The aim is a density of 13.95 g/cm³ for ScTaFe3Pt3 (P-4m2), within 0.02 g/cm³. The biaxial strain in the (001) plane required is searched for with PBE in the unnamed code. No settings other than -1, 0, +1 and +2 % were considered in the runs.

The search is started at 0 %, which gives 13.82 g/cm³.
So far the value is too low. -1 % is tried next, since stretching a crystal usually lowers its density. It gives 13.96 g/cm³.
This result lies within the tolerance, so no further runs are made.
Interpolation between the runs places exactly 13.95 g/cm³ at about -0.93 %.